The task is to find which of 11 crystals that contain germanium has a density of 6.2 g/cm³, within 0.2 g/cm³. The density is calculated one candidate at a time with LDA in VASP 6.6.1. For each candidate, the mean atomic mass is already known, as listed below.

```
candidate         mean atomic mass (u)
ZrGe2SnO6 (R3m)                     45
Ti2V2SiGe (P4mm)                    50
MgGeS3 (R-3)                        39
Ge8Sn3C (Pm)                        79
ZrTiSiGe (Pmm2)                     60
MoSiGe (Cm)                         66
ZrSiGeO6 (P2)                       32
BeGeBi2 (R3m)                      125
GePbCO (P3m1)                       77
FeGe2 (P4/mmm)                      67
Si5Ge (Imm2)                        36
```

For crystals that contain germanium, earlier results suggest a trend: the mean atomic mass and the density tend to rise together, so those with a higher mean atomic mass mostly have a higher density. This guides which one to pick.

Starting with GePbCO, the calculated density is 8.3 g/cm³.

The value is too high. Going to a lower mean atomic mass leads to Ti2V2SiGe at 50 u, which gives 5.9 g/cm³.

A linear estimate from the last two runs gives a mean atomic mass of roughly 53 u. The nearest crystal still available is ZrTiSiGe (60 u), with a result of 6.1 g/cm³.

That is close enough to 6.2 g/cm³, so the search stops with this crystal.